Among 10 crystals of space group Cm, one with a volume per atom of 24.8 Å³, within 0.7 Å³, is sought. Calculations use PBEsol in VASP, for one candidate at a time. Each candidate is listed below with its known mean atomic mass.

| candidate | mean atomic mass (u) |
|---|---|
| Bi3SbTe4Se2 | 141.7 |
| Ba2Mg4Bi3As | 107.4 |
| TiW2Si3 | 83.3 |
| Sn3Pb3TeSe2S3 | 113.3 |
| ZnCd5TeSe5 | 95.8 |
| MgPb4SeS4 | 106.0 |
| FePd5 | 98.0 |
| Nb3CrC2 | 59.1 |
| AlGa2In2AsP4 | 59.5 |
| GaIn4Sb3As2 | 104.4 |

Among crystals of space group Cm, earlier results link a higher mean atomic mass to a larger volume per atom in most cases. This guides the search.

First comes Ba2Mg4Bi3As. Its result is 31.5 Å³.

The value exceeds the target. A lower mean atomic mass is called for. TiW2Si3 has 83.3 u and gives 14.3 Å³.

A linear estimate from the last two results points to a mean atomic mass near 98.0 u. The closest remaining candidate is FePd5 (98.0 u). Its result is 14.2 Å³.

This result goes the wrong way. By the rule of thumb, FePd5 should have come closer. Clearly the mean atomic mass is not the only factor. The search continues. Since the result is too low, MgPb4SeS4 comes next. Its mean atomic mass of 106.0 u is higher. The calculation gives 24.6 Å³.

This is the crystal that was looked for. The search took four runs.